Calculations with MACE-MPA-0 (MACE) were run on one candidate after the other to find which of 11 crystals with the Heusler structure has a minimum optical phonon frequency of 98.4 cm⁻¹, with a tolerance of 3.0 cm⁻¹. Earlier calculations provide the mean nearest-neighbour distance of each candidate, as given in the table below.

| candidate | mean nearest-neighbour distance (Å) |
|---|---|
| MgAlIr2 | 2.65 |
| MnFe2Si | 2.42 |
| RbLi2Sb | 3.19 |
| LiGa2Au | 2.78 |
| TaAl2Ni | 2.64 |
| CoAg2Sn | 2.83 |
| Ni2PdSn | 2.64 |
| YTlAu2 | 3.08 |
| Ag2AuSn | 2.94 |
| NiAg2Sn | 2.82 |
| GaCoCu2 | 2.52 |

The choice of candidates was guided by earlier results for crystals with the Heusler structure, in which those with a larger mean nearest-neighbour distance mostly show a lower minimum optical phonon frequency. The search opens with MnFe2Si, whose minimum optical phonon frequency comes out at 198.4 cm⁻¹. The value lies above the target. The search therefore moves to Ag2AuSn, whose mean nearest-neighbour distance of 2.94 Å is larger, and obtains 72.0 cm⁻¹. A straight line through the last two results puts the target at a mean nearest-neighbour distance of about 2.83 Å. Of the remaining candidates, CoAg2Sn comes nearest (2.83 Å) and gives 96.3 cm⁻¹. The search thus ends with this crystal, which meets the target within the tolerance.